Question: what biaxial strain in the (001) plane gives BaSe (rock salt) a strain normal to the plane of 0.6 %, within 0.1 %? Runs at several settings with PBEsol in Quantum ESPRESSO answer it. The available settings are -2, -1, +1 and +2 %. Runs at other values are not possible.

Run 1 is at -1 %. It gives 0.3 %. The value so far is too low. Since a crystal that is stretched in a plane usually gets thinner across it, the next setting should lie on the side that corrects this, so the next run uses -2 %. It gives 0.6 %. Since this lies within the tolerance, the setting is accepted and the search ends.